Tuning the lattice parameter a of AlInCdO4 (R3m) by pressure

We searched for the pressure that brought the lattice parameter a of AlInCdO4 (R3m) to 3.274 Å, to within 0.005 Å, using PET-MAD-S 1.6 calculations in UPET 0.3.1. Only a fixed set of settings was available for the simulations: 0, 5, 10 and 15 GPa.

The first run, at 0 GPa, gave 3.314 Å. With the current value too high, the search drew on a basic fact: pressure usually shortens the lattice parameters. Following it, the next run was made at 5 GPa and gave 3.276 Å. That was close enough to 3.274 Å, and the search ended after two runs.